The task is to find, among 12 films with (110) faces, one with an electron affinity of 5.25 eV within 0.10 eV. The electron affinity is calculated with r2SCAN+rVV10 in VASP 6.6.1, candidate by candidate. Relaxation of the structures was done earlier, with r2SCAN.

Known band gap of the candidates, from earlier calculations:

| candidate | crystal structure | film | band gap (eV) |
|---|---|---|---|
| ZnS(110) | zinc blende | 5.7 Å | 2.835 |
| BP(110) | zinc blende | 9.6 Å | 0.728 |
| GeO2(110) | rutile | 15.6 Å | 2.143 |
| Rb2ICl(110) | P4/mmm | 14.6 Å | 4.137 |
| ZrSiO4(110) | I4_1/amd | 9.4 Å | 4.708 |
| BiVO4(110) | I4_1/amd | 7.7 Å | 2.422 |
| Mg2SeS(110) | P4/mmm | 5.3 Å | 3.427 |
| SiGe(110) | zinc blende | 7.9 Å, H-capped | 1.455 |
| HgS(110) | zinc blende | 8.3 Å | 0.977 |
| HgSe(110) | zinc blende | 4.3 Å | 1.354 |
| PbTe(110) | rock salt | 13.7 Å | 1.070 |
| PbSe(110) | rock salt | 8.8 Å | 1.358 |

In earlier results for films with (110) faces, the electron affinity is mostly smaller where the band gap is larger. This is used to pick candidates.

1. The first calculation, for GeO2(110), gives 6.03 eV.
2. Too high. We move to a larger band gap and take ZnS(110) (2.835 eV), which gives 3.41 eV.
3. The last two results, joined by a straight line, point to a band gap near 2.349 eV. Among those left, BiVO4(110) at 2.422 eV is closest, and it gives 5.30 eV.

This crystal fits the target within tolerance, so the search stops here.